We search among 11 crystals of three elements for one with a formation energy of -3.21 eV/atom. A difference of 0.09 eV/atom is allowed. Each candidate is calculated in turn with r2SCAN in VASP. The mean nearest-neighbour distance of every candidate is known from earlier calculations. Here they are.

```
candidate     structure  mean nearest-neighbour distance (Å)
Ca3P2O8            R-3m                                 1.71
ZnIn2S4            Ama2                                 2.40
TaGaO4             C2/m                                 1.89
WMo3N4             Fmm2                                 2.16
Al4CuRh            C2/m                                 2.61
In3SbAs2           Imm2                                 2.67
AlInPt6          P4/mmm                                 2.75
Ta4NbC5            R-3m                                 2.23
ZrSeO      half-Heusler                                 2.58
WSiGe              I4mm                                 2.62
Ta2CuO6        P4_2/mnm                                 1.99
```

The mean nearest-neighbour distance helps us here. In earlier results for crystals of three elements, crystals with a larger mean nearest-neighbour distance mostly also had a higher formation energy.

The search begins with ZnIn2S4, which gives -0.81 eV/atom.

The value is above the target. Next comes Ca3P2O8, whose mean nearest-neighbour distance is smaller at 1.71 Å. The result is -3.17 eV/atom.

That is close enough. Ca3P2O8 gives -3.17 eV/atom, which matches the target of -3.21 eV/atom.